The aim is to find the biaxial strain in the (001) plane that gives ZnCd2SeS2 (I-4m2) an in-plane stress of 0.57 GPa, within 0.06 GPa. This is worked out with a series of calculations using WC in GPAW. The choice is limited to the settings that can actually be calculated, namely -1, -0.5, +0.5 and +1 %.

A first calculation at +0.5 % yields 0.28 GPa.

The value so far is too low. Since more stretching needs more tensile stress, the next setting to try is +1 %, which gives 0.55 GPa. With this result inside the tolerance, the search is complete after two runs.